The mean nearest-neighbour distance of LaGa2 (P6/mmm) is to reach 2.803 Å, within 0.001 Å, by a suitable choice of biaxial strain in the (0001) plane. Calculations with PET-OMat-S in UPET find it. The search is restricted to -0.5, 0, +0.5 and +1 %, since no other settings can be run.

Start at +0.5 %: the result is 2.793 Å. With the value too low and given that stretching a crystal usually moves its atoms apart, the search moves to +1 %. Result: 2.802 Å. Close enough to 2.803 Å, within the tolerance. Done.